The task is to find, among 11 crystals that contain hafnium, one whose mean nearest-neighbour distance is 2.6632 Å within 0.0300 Å. The mean nearest-neighbour distance comes from PBE calculations in VASP, run for one candidate at a time.

Every candidate has a known mean atomic mass, shown in the following table.

| candidate | structure | mean atomic mass (u) |
|---|---|---|
| HfVGe | I4/mmm | 100.7 |
| Hf2SiGeO8 | C2/m | 48.8 |
| Hf3VO8 | Amm2 | 59.5 |
| Hf3TiO8 | I-42m | 59.3 |
| HfGaHg | P-6m2 | 149.6 |
| HfSnO4 | Pnc2 | 60.2 |
| Hf3P2S3 | P-62m | 86.7 |
| Hf2Ti2WN5 | Imm2 | 70.7 |
| Hf3WO8 | P1 | 70.6 |
| ZrHf2Pb3O9 | P4/mmm | 80.9 |
| HfTi3VN5 | Cm | 44.3 |

In earlier results for crystals that contain hafnium, the mean atomic mass and the mean nearest-neighbour distance mostly rise together. A higher mean atomic mass therefore points to a larger mean nearest-neighbour distance, and that guides the choice. First up is HfTi3VN5. Its mean nearest-neighbour distance comes out at 2.0771 Å. Since the value falls short, a candidate with a higher mean atomic mass comes next. That is Hf3P2S3 (86.7 u), which gives 2.5631 Å. From the last two results, the linear estimate is a mean atomic mass of about 95.4 u. Among those left, HfVGe is nearest with 100.7 u. It gives 2.6563 Å. That result is within the tolerance of the target, so this is the crystal the search was after.